The task is to find, among 8 crystals that contain hafnium, a crystal with a phonon-limited resistivity at 300 K of 9 μΩ cm within 2 μΩ cm. We calculate one candidate after another with PBEsol, using ABINIT 10.8.3.

Earlier calculations supply the Fermi velocity for all candidates, and I list them here.

| candidate | mean Fermi velocity (×10⁵ m/s) |
|---|---|
| HfTiN2 (P-6m2) | 5.125 |
| HfH2 (I4/mmm) | 5.004 |
| Hf2N (CdI2 type) | 3.011 |
| HfTaN2 (P-6m2) | 5.000 |
| HfMoC (P3m1) | 2.189 |
| HfB (rock salt) | 6.908 |
| HfNbN2 (P-6m2) | 4.699 |
| HfWSi (P3m1) | 3.539 |

Earlier results for crystals that contain hafnium show that those with a higher Fermi velocity mostly have a lower phonon-limited resistivity at 300 K. I use this to guide the choice.

The first candidate is HfNbN2, and its phonon-limited resistivity at 300 K is 24 μΩ cm. Since the last value is too high, the next candidate is HfTiN2, with a higher Fermi velocity of 5.125 ×10⁵ m/s. We obtain 18 μΩ cm. To bring the result down, we look for a crystal with a higher Fermi velocity. HfB, at 6.908 ×10⁵ m/s, gives 8 μΩ cm. The search stops here, after three runs, because this crystal meets the target closely enough.